Our target is a band gap of 2.05 eV for ZnSiN2 (P3m1), within 0.01 eV. We vary the pressure and calculate each setting with G0W0@PBE in VASP. The calculations start from crystal structures that PBEsol has already relaxed. We treat the settings as a discrete list: 0, 1.5, 3 and 4.5 GPa. A run at any value outside this list is not possible.

Our first setting is 1.5 GPa. It gives 2.03 eV. We fall short of the target, but one point does not tell us which way to move. A second run at 0 GPa gives 1.97 eV. The last step goes the wrong way, so we try 3 GPa, on the other side. It gives 2.08 eV. The target, 2.05 eV, lies between the results for 1.5 GPa and 3 GPa, but neither is within the tolerance. The closest is 1.5 GPa, with 2.03 eV. A straight line between the two results reaches the target at about 2.1 GPa.